# Finding the biaxial strain in the (0001) plane for a set band gap in YAlInN3 (P3m1)

The search varies the biaxial strain in the (0001) plane until the band gap of YAlInN3 (P3m1) matches 1.36 eV within 0.02 eV, using PBEsol in VASP. Runs are possible at -3, -2, -1 and 0 % only.

The initial setting is 0 %, and the result is 1.52 eV. The first result, from a setting at the end of the range, lies above the target. The remaining settings all lie on one side, and the search picks -1 % from them. This run returns 1.44 eV.

A straight line through the last two runs reaches the target at about -2.0 %. The nearest available setting is -2 %, and it gives 1.35 eV. This result is close enough to 1.36 eV, and the search ends after three runs.